We look for the biaxial strain in the (010) plane at which NiPtSi2 (Pmc2_1) has a mean nearest-neighbour distance of 2.3066 Å. A deviation of up to 0.0006 Å is accepted. The calculations use LDA in VASP 6.6.1. We can run calculations at the following settings only: -2, -1, 0, +1 and +2 %.

At +2 %, the first run gives 2.3090 Å. The last value was too high. It is known that stretching a crystal usually moves its atoms apart. We therefore try +1 %. With this setting the result is 2.3064 Å. The result lies within the tolerance. The search took two runs in total. Between the runs, the value would be exactly 2.3066 Å at about +1.08 %, by interpolation.